The task is to find the pressure at which ReMoTe2S2 (P-6m2) has a change in volume per atom of -9.034 %, within 0.300 %. I use rev-vdW-DF2 in CP2K 2026.2 for the calculations. You can choose among 1.5, 3, 4.5 and 6 GPa, since these are the settings at which runs can be done.

The first calculation is at 1.5 GPa. It gives -3.061 %. Too high on the first run, at a setting that cannot be pushed further: so the remaining candidates all lie on one side. The next run uses 3 GPa and gives -5.382 %. The linear estimate from the last two runs is about 5.4 GPa. I use 6 GPa, the nearest available setting, which gives -8.937 %. That is within the tolerance, which ends the search.